Setting the strain normal to the plane of ZrSnSe4 (P2/m) through the biaxial strain in the (100) plane

Target: a strain normal to the plane of -1.4 % for ZrSnSe4 (P2/m), within 0.3 %. The setting varied is biaxial strain in the (100) plane, and each run is carried out with LDA in SIESTA 5.4.2. Runs are possible at -3, -1.5, +1.5 and +3 % and at no other setting.

The first run, at -1.5 %, gives 1.6 %. At this point the result is too high. It is known that a crystal that is stretched in a plane usually gets thinner across it, so the search moves to +3 %, obtaining -2.9 %. The last two runs, joined by a straight line, point to about +1.5 %. Running at the nearest available setting, +1.5 %, gives -1.5 %. That is within the tolerance of the target value, and no further runs are needed.

For reference, the runs are tabulated below in the sequence in which they were made.

<table>
<tr><th>strain (%)</th><th>normal strain (%)</th></tr>
<tr><td>-1.5</td><td>1.6</td></tr>
<tr><td>3</td><td>-2.9</td></tr>
<tr><td>1.5</td><td>-1.5</td></tr>
</table>